# Candidate selection for a required mean nearest-neighbour distance among crystals that contain germanium

This memo sets out a search among 12 crystals that contain germanium for a mean nearest-neighbour distance of 2.34 Å within 0.03 Å, calculating one candidate at a time with MACE-MPA-0 in MACE 0.3.16.

Known values of mean atomic mass for the candidates are as follows.

\begin{tabular}{lrr}
\hline
candidate & structure & mean atomic mass (u) \\
\hline
MgSi2GeN4 & I-4 & 26.1 \\
ZrGe2SnO6 & P4/mmm & 45.1 \\
Ni6SiGe2 & P-62m & 58.4 \\
SiGeO4 & Cc & 27.5 \\
PdIrGe & P6\_3/mmc & 123.8 \\
W5Si6Ge4 & Cm & 91.9 \\
V6OsGe & Pm-3 & 71.1 \\
VCo3Si3Ge & R3 & 48.1 \\
MoSiGe & P4mm & 65.6 \\
NiSiGe & P4/mmm & 53.1 \\
W3Si5Ge & C2 & 85.0 \\
GePb2C & P3m1 & 124.8 \\
\hline
\end{tabular}

In crystals that contain germanium, earlier calculations show the mean nearest-neighbour distance tending to be larger when the mean atomic mass is higher. Candidates are chosen with this in mind.

The first candidate is W3Si5Ge, with a mean nearest-neighbour distance of 2.55 Å.

Being too high, this points towards a lower mean atomic mass. The candidate MoSiGe, with a mean atomic mass of 65.6 u, gives 2.63 Å.

MoSiGe went the wrong way, against the expected trend. Evidently the mean atomic mass does not decide the matter alone. Being too high, this points towards a lower mean atomic mass. The candidate SiGeO4, with a mean atomic mass of 27.5 u, gives 1.65 Å.

From the last two results, a linear estimate puts the target at a mean atomic mass of roughly 54.3 u. Among those left, NiSiGe is nearest with 53.1 u. It yielded 2.41 Å.

The straight line through the two latest results meets the target at a mean atomic mass of about 50.7 u. Among the remaining crystals VCo3Si3Ge, with 48.1 u, is closest, and its result is 2.34 Å.

That identifies the crystal sought. The search is complete after five runs.